## Search among crystals of three elements for a given maximum zone-centre phonon frequency without LO shift

The task is to find, among 12 crystals of three elements, one with a maximum zone-centre phonon frequency without LO shift of 594.17 cm⁻¹ within 10.00 cm⁻¹. Candidates are calculated one by one with PBEsol in CP2K. The following table lists the mean nearest-neighbour distance for every candidate, taken from earlier calculations.

```
candidate,mean nearest-neighbour distance (Å)
NbRu2Mo (P4/mmm),2.70
NiRuSi (half-Heusler),2.37
TiCoSi (half-Heusler),2.39
ZrCu2Ag (Heusler),2.71
WMoN2 (Pmm2),2.16
ZnCd4Te5 (R3m),2.77
HfTiSe4 (Pc),2.51
TiSiC2 (P3m1),1.92
CaCu4Sb12 (Im-3),2.73
InNi4Ge3 (Im-3m),2.60
LiBiSe3 (R-3c),2.54
LaLuO3 (P3m1),2.27
```

The search is guided by a trend seen in earlier results for crystals of three elements: where the mean nearest-neighbour distance is larger, the maximum zone-centre phonon frequency without LO shift is mostly lower. First comes HfTiSe4. Its maximum zone-centre phonon frequency without LO shift is 294.38 cm⁻¹. To raise the result, a crystal with a smaller mean nearest-neighbour distance is taken: WMoN2 (2.16 Å). Its result is 587.63 cm⁻¹. Its result meets the target of 594.17 cm⁻¹ within the tolerance, and the search among the crystals ends.